This search aims to find which of 12 crystals of space group P-6m2 reaches a longitudinal speed of sound of 3.29 km/s, to within 0.10 km/s. The calculations use MACE-MPA-0+D3(BJ) in MACE, one crystal after another. For every candidate, the volume per atom is known from previous calculations, as the following table shows.

| candidate | volume per atom (Å³) |
|---|---|
| Sc2GaInO6 | 12.191 |
| AlGaIn2O6 | 11.424 |
| Lu2YGaO6 | 13.381 |
| CsRbNi2Cl6 | 25.940 |
| Lu2AlGaO6 | 11.549 |
| Ga2InCuO4 | 12.134 |
| ScAlIn2O6 | 12.051 |
| Lu2ScGaO6 | 12.441 |
| Y2ScAlO6 | 12.737 |
| MgSc2SiO6 | 10.685 |
| Y4As2S3 | 24.977 |
| Lu2ScAlO6 | 12.082 |

Among crystals of space group P-6m2, the volume per atom and the longitudinal speed of sound tend to move in opposite directions in earlier results, so a larger volume per atom points to a lower longitudinal speed of sound. This helps decide where to look.

First in line is Lu2ScAlO6, with a calculated longitudinal speed of sound of 6.21 km/s. Being too high, the result points towards a larger volume per atom, so Y4As2S3 is tried next. Its volume per atom is 24.977 Å³, and it yields 4.87 km/s. That is too high, so the next candidate should have a larger volume per atom: CsRbNi2Cl6, with 25.940 Å³. It gives 3.23 km/s. The result sits close enough to the target to settle the matter, and the search ends with this crystal after three runs.